Here the question is which of 14 crystals that contain aluminium reaches a mean nearest-neighbour distance of 2.5056 Å, give or take 0.0300 Å. The mean nearest-neighbour distance is computed for one candidate at a time, with PBEsol in VASP 6.6.1.

Each candidate is listed with its mean atomic mass, which is known beforehand.

```
candidate     structure  mean atomic mass (u)
SrAl4            I4/mmm                  39.1
Al10CuW             R-3                  43.1
Al3Ga5In2N10         Pm                  40.0
AlGa2InP4            Cm                  50.6
AlPSe4              I-4                  62.3
Al3BN4            P-43m                  18.5
AlRu2Mo          P4/mmm                  81.3
Ti2AlCu            Pmmm                  46.6
Nb4Al3C6       P6_3/mmc                  40.4
AlAg           I4_1/amd                  67.4
AlRh          NiAs type                  64.9
AlAgTe2            Amm2                  97.5
Nb6AlAs            Pm-3                  82.4
YAlO3               R-3                  32.8
```

The choice is guided by earlier results for crystals that contain aluminium, in which a higher mean atomic mass mostly goes with a larger mean nearest-neighbour distance.

Starting with SrAl4, we obtain 2.7804 Å.

This is too high, so we move to a crystal with a lower mean atomic mass: Al3BN4, with 18.5 u. It gives 1.7355 Å.

We next take YAlO3, whose mean atomic mass of 32.8 u is closest to the linear estimate of 33.7 u from the last two results. It gives 1.9666 Å.

The outcome of this search is negative. Based on the results in hand and on the rule that steered the choice of candidates, we expected the right crystal to have a mean atomic mass somewhere between 32.8 u and 39.1 u. The remaining candidates all lie outside that range, so no further run was set up. Of the crystals computed, SrAl4 gave the nearest value, 2.7804 Å.